At which strain along [001] under uniaxial stress does the volume per atom of Sb4Te5Se (C2/m) come to 32.27 Å³, within 0.03 Å³? We determine this with PET-MAD-S 1.6+D3(BJ) in UPET 0.3.1. Calculations are possible at 0, +1, +2 and +3 % and at no intermediate or further settings.

The search begins at 0 %, where the result is 31.95 Å³. The value so far is too low. Since stretching a crystal usually gives it more volume, the next run moves to +1 %, which gives 32.11 Å³. Drawing a straight line through the last two results, we expect the target at about +2.0 %. The nearest setting, +2 %, yields 32.28 Å³. This lies within the tolerance of the target, so the search ends.